This section searches 11 crystals that contain boron for a mean nearest-neighbour distance of 2.284 Å, with a tolerance of 0.020 Å. The calculations use PET-OMat-S in UPET and proceed candidate by candidate. The table below lists the mean atomic masses of the candidates, which are already known.

```
candidate  structure  mean atomic mass (u)
FeCoPd2B2       Fmm2                 58.21
Al3In2BN6         P1                 33.79
Fe4B3           C2/c                 36.54
FePd3B4           Pm                 52.29
ReBC          P6_3mc                 69.68
LiSiBO4          I-4                 15.69
AlGa3BAs5        R3m                 62.16
CoPdB2        Pmn2_1                 46.74
In2B2AsN3       Pmm2                 46.03
TaB        rock salt                 95.88
TiTa3B4        Pm-3m                 79.24
```

Earlier results for crystals that contain boron show that those with a higher mean atomic mass mostly have a larger mean nearest-neighbour distance. This trend guides the choice of the next candidate.

We begin with LiSiBO4, which gives 1.585 Å.

The result falls short of the target. We therefore turn to TiTa3B4, whose mean atomic mass of 79.24 u is higher. Its value is 2.289 Å.

With this result the target is met within the tolerance. This crystal is the answer, and the search took two runs.